Screening crystals with the zinc-blende structure for a target band gap

Which of 10 crystals with the zinc-blende structure has a band gap of 0.9 eV, within 0.1 eV? The band gap is calculated with PBEsol+SOC in VASP 6.6.1, one candidate at a time.

Each candidate is listed below with its mean atomic mass, which is already known.

| candidate | mean atomic mass (u) |
|---|---|
| GaAs | 72.32 |
| TaGe | 126.79 |
| SiGe | 50.36 |
| GeSn | 95.67 |
| HgTe | 164.09 |
| InP | 72.90 |
| AlAs | 50.95 |
| AlSb | 74.37 |
| InAs | 94.87 |
| ZnSe | 72.18 |

Earlier results for crystals with the zinc-blende structure show that a higher mean atomic mass mostly comes with a smaller band gap. This trend guides the choice of candidates. The search starts with GeSn, which gives 0.0 eV. The value lies below the target, so AlAs, whose mean atomic mass is lower at 50.95 u, is calculated next. It gives 1.2 eV. Drawing a straight line through the two latest results gives a mean atomic mass of roughly 62.13 u. Among the candidates left, ZnSe (72.18 u) is closest and gives 1.1 eV. The result is too high. The next candidate, InAs, has a higher mean atomic mass (94.87 u) and gives 0.0 eV. A linear estimate based on the last two results points to a mean atomic mass of about 76.31 u, and AlSb, the nearest remaining candidate at 74.37 u, yields 0.9 eV. This crystal therefore meets the criterion, and the search stops after five runs.